# Finding the biaxial strain in the (0001) plane at which BaAlSi (P-6m2) reaches a set density

Question: at which biaxial strain in the (0001) plane does the density of BaAlSi (P-6m2) reach 4.020 g/cm³, within 0.004 g/cm³? I answer it with PET-OMAD-S calculations in UPET. I can only run the calculations at -1.5, -1, -0.5 and 0 %.

The first setting I try is −0.5 %. Result: 3.991 g/cm³. The last result is too low, and stretching a crystal usually lowers its density. I therefore chose −1.5 % as the next setting. Result: 4.044 g/cm³. A straight line through the last two runs reaches the target at about −1.05 %. The nearest available setting is −1 %, which gives 4.018 g/cm³. Close enough to 4.020 g/cm³. I stop the search after three runs.